At which share of Se replaced by I does the density of states near the Fermi level of ZrTiSnSe6 (sheet) reach 0.188 states/eV per atom, to within 0.005 states/eV per atom? Calculations with PBEsol in the unnamed code are used to find out. Calculations can be run only at the following settings: 0, 5.56, 8.33 and 16.67 %.

The first run, at 16.67 %, gives 0.281 states/eV per atom.
With the first setting already at the limit of the range and its result too high, every remaining candidate lies on one side. Next in line is 5.56 %, with a result of 0.227 states/eV per atom.
The direction was right, but the step fell short, so we continue to 0 %. The result is 0.189 states/eV per atom.
This is within the tolerance of the target, and the search is complete.

The following table summarises each run in turn, in the order in which the calculations were done.

```
share replaced (%)  DOS within 0.4 eV of the Fermi level (states/eV per atom)
16.67                                                                   0.281
5.56                                                                    0.227
0                                                                       0.189
```